A formation energy of −0.699 eV/atom, within 0.100 eV/atom, is sought among 10 crystals that contain lanthanum. Candidates are calculated one after another with r2SCAN in the unnamed plane-wave code.

Earlier calculations give the mean nearest-neighbour distance of each candidate. The table below lists them.

```
candidate     structure  mean nearest-neighbour distance (Å)
LiLaSi3            I4mm                                2.630
Cs2LiLaBr6        Fm-3m                                3.012
La7Co3           P6_3mc                                2.767
LaYTa2O8             C2                                1.972
LaSi2Ge2          P-3m1                                2.582
LaIrGe           I4_1md                                2.668
LaRh2       cubic Laves                                2.861
LaY4N5             R-3m                                2.477
LaY2Cu3O6          C2/m                                1.937
LaMg7            P4/mmm                                3.149
```

The search was guided by earlier results for crystals that contain lanthanum. In these, the formation energy is mostly higher where the mean nearest-neighbour distance is larger. The first candidate is LaMg7. Its formation energy is −0.038 eV/atom. The value is too high. The search moves to a smaller mean nearest-neighbour distance. LaRh2, with 2.861 Å, gives −0.735 eV/atom. This crystal is therefore the one sought.